At which strain along [0001] under uniaxial stress does the uniaxial stress of Co3NiCu (R3m) reach 3.91 GPa, within 0.40 GPa? We answer this with EAM calculations in LAMMPS 22 Jul 2025. The calculations can be run at -1.6, -0.8, +0.8 and +1.6 % and at no other settings.

We start at -1.6 % and obtain -4.24 GPa.

The current result is too low, and more stretching needs more tensile stress. The search therefore moves to +0.8 % and obtains 1.97 GPa.

A straight line through the two latest runs hits the target near +1.55 %, so the next run is at +1.6 %. It gives 3.82 GPa.

This matches the target of 3.91 GPa within tolerance. The search stops after three runs.

All runs from this page are collected below in the order they were carried out.

| strain (%) | uniaxial stress (GPa) |
|---|---|
| -1.6 | -4.24 |
| 0.8 | 1.97 |
| 1.6 | 3.82 |